# Screening crystals that contain zinc for a chosen width of the top valence band

Let's find a crystal among 12 crystals that contain zinc whose width of the top valence band is 1.19 eV, within 0.08 eV. We run the unnamed code with PBE on one candidate at a time.

We start from what earlier calculations tell us about the volume per atom of each candidate:

```
candidate	structure	volume per atom (Å³)
InGaZnO4	R3m	12.1
ZnTe	zinc blende	29.5
ZnSnP2	chalcopyrite	23.2
KZnF3	cubic perovskite	14.1
ZnSe	zinc blende	23.6
ZnS	P4_2/mnm	21.2
ZnSnO3	R3c	11.7
ZnSiP2	chalcopyrite	19.3
ZnS	zinc blende	20.2
ZnCu2GeS4	I-4	19.1
ZnF2	rutile	12.2
ZnO	Pm-3n	15.1
```

We can use a trend from earlier results: among crystals that contain zinc, the volume per atom and the width of the top valence band mostly rise together. So when the width of the top valence band should be larger, we pick a candidate whose volume per atom is larger.

First up is ZnS (P4_2/mnm), with a width of the top valence band of 1.41 eV. The result exceeds the target. The next choice, ZnCu2GeS4, has a smaller volume per atom of 19.1 Å³ and gives 0.86 eV. If we draw a straight line through the last two points, the target sits near a volume per atom of 20.4 Å³. The nearest remaining candidate is ZnS (zinc blende), at 20.2 Å³, which gives 2.63 eV. A straight line through the last two results puts the target at a volume per atom of about 19.3 Å³. Of the crystals left, ZnSiP2 comes closest with 19.3 Å³, and it gives 1.19 eV. That matches the target of 1.19 eV, and we can stop after four runs.